The question is which of 9 boron interstitials in crystals that contain silicon has a defect formation energy of 3.8 eV, within 0.1 eV. I calculate the defect formation energy with PET-MAD-S 1.6 in UPET, one candidate at a time.

From earlier calculations, the candidates have the following values of maximum shift of a host atom.

```
candidate   crystal structure                            defect  max. shift of a host atom (Å)
PtSi                     Pnma  B interstitial, cell of 33 atoms                           0.19
ZrTi3Si4                   Pm  B interstitial, cell of 33 atoms                           0.28
CoSi2                fluorite  B interstitial, cell of 49 atoms                           1.96
HfTiMo2Si4               C2/m  B interstitial, cell of 33 atoms                           0.31
TiSi                     Pnma  B interstitial, cell of 33 atoms                           0.25
WSi2                   I4/mmm  B interstitial, cell of 28 atoms                           0.25
ZrSi2                    Cmcm  B interstitial, cell of 31 atoms                           0.28
CoSi                    P2_13  B interstitial, cell of 33 atoms                           0.30
ZrTiSi4                  F222  B interstitial, cell of 37 atoms                           0.33
```

The choice follows a trend from earlier results for boron interstitials in crystals that contain silicon: a larger maximum shift of a host atom mostly comes with a lower defect formation energy.

The first candidate is the B interstitial in ZrTiSi4, with a defect formation energy of -0.2 eV. Since the result lies below the target, I pick the B interstitial in TiSi, whose maximum shift of a host atom is smaller at 0.25 Å. It gives 1.2 eV. Too low, so I move to a smaller maximum shift of a host atom. The B interstitial in PtSi has 0.19 Å and comes out at 3.8 eV. It falls within the tolerance, so this crystal is the one, found after three runs.